Finding a crystal with a set band gap among crystals that contain oxygen

We searched 9 crystals that contain oxygen for a band gap of 2.537 eV within 0.100 eV, running PBE in VASP 6.6.1 on one candidate at a time.

The formation energy of each candidate was known from earlier calculations:

| candidate | structure | formation energy (eV/atom) |
|---|---|---|
| SnO2 | Pa-3 | -1.5420 |
| Hf3GeO8 | Amm2 | -3.0081 |
| Li3VO4 | Pmn2_1 | -2.4104 |
| HfSn3O8 | Pmm2 | -1.9932 |
| HfNbO4 | I-4m2 | -2.9846 |
| Li6PbO5 | I4mm | -1.6519 |
| Zr3TiO8 | Pmm2 | -3.2751 |
| ScNiAu2O4 | P-3m1 | -1.3653 |
| La2LuScO6 | P3m1 | -3.3744 |

Earlier results for crystals that contain oxygen showed that those with a higher formation energy mostly had a smaller band gap, and this guided the choice.

For the first candidate, La2LuScO6, the band gap came out as 3.504 eV. The value exceeded the target, so we moved to a higher formation energy and took HfNbO4 (-2.9846 eV/atom), which gave 0.000 eV. The linear estimate pointed to a formation energy of about -3.2668 eV/atom. Among the remaining candidates, Zr3TiO8 was nearest with -3.2751 eV/atom, and it gave 2.607 eV. With this result the crystal was identified, and the search was complete.